Using the unnamed code with PBE, we determined which pressure brings the density of LaFePO (P4/nmm) to 6.19 g/cm³, allowing a deviation of 0.01 g/cm³. Runs are available at 0, 0.3, 0.7, 1.5 and 3 GPa and at no other settings.

A calculation at 0 GPa gives a value of 6.10 g/cm³.

The value obtained so far is too low. Since pressure raises the density, the next run was made at 0.3 GPa, which gives 6.12 g/cm³.

The last two values, joined by a straight line, point to about 1.35 GPa. Since 1.5 GPa is the closest available setting, it was used next and gives 6.19 g/cm³.

This meets the target within the tolerance, and the search is therefore complete.